**Formation energy as a selection criterion within crystals of space group P4mm that contain oxygen**

This section describes a search among 9 crystals of space group P4mm that contain oxygen for a formation energy of −0.7530 eV/atom, within a tolerance of 0.0900 eV/atom. Each candidate was calculated in turn with r2SCAN as implemented in the unnamed plane-wave code. Before the search, the mean atomic mass of each candidate was already available. It is listed below.

| candidate | mean atomic mass (u) |
|---|---|
| SrTiO3 | 37 |
| BaSrTi2O6 | 42 |
| YbWSnO6 | 64 |
| TiSnPb2O6 | 68 |
| Zr2Ge2SeO | 70 |
| CuBiO2 | 76 |
| ZrGeO3 | 42 |
| Sr2TiPbO6 | 53 |
| YbTiWO6 | 56 |

The choice is guided by earlier results for crystals of space group P4mm that contain oxygen: those with a higher mean atomic mass mostly also have a higher formation energy. The search begins with YbTiWO6. Its formation energy is −2.9521 eV/atom. Since the result is too low, we moved to a higher mean atomic mass and calculated CuBiO2 (76 u), obtaining −0.7607 eV/atom. With this result, the crystal is identified after two runs.